Target: a mean nearest-neighbour distance of 2.6116 Å for GaIn3Se4 (P3m1), with a tolerance of 0.0006 Å. We vary the biaxial strain in the (11-20) plane and calculate each case with PBE+D3(BJ) in VASP 6.6.1. The available runs are at -1, -0.5, 0, +0.5 and +1 % only.

At 0 % the result is 2.6161 Å. So far the result is too high. The physics helps here: stretching a crystal usually moves its atoms apart. Following that, we run −1 % and obtain 2.6076 Å. From the last two runs, a straight line gives about −0.53 %. Closest available is −0.5 %, which gives 2.6118 Å. This is close enough to 2.6116 Å, within the tolerance. The search ends after three runs.